Target: a density of 6.730 g/cm³ for LiCu3 (I4/mmm), within 0.008 g/cm³, to be reached by adjusting the biaxial strain in the (110) plane. Runs use PBE in GPAW. Calculations are available at -1.5, -1, -0.5 and 0 % and at no other settings.

First run at −0.5 % gives 6.749 g/cm³.

Stretching a crystal usually lowers its density. With the current value too high, that points to 0 %, which gives 6.708 g/cm³.

No setting meets the target of 6.730 g/cm³. The results of −0.5 % and 0 %, neighbouring settings, lie on either side of it, but neither is within the tolerance. Closest is −0.5 %, with 6.749 g/cm³. A straight line between the two results reaches 6.730 g/cm³ at about −0.27 %.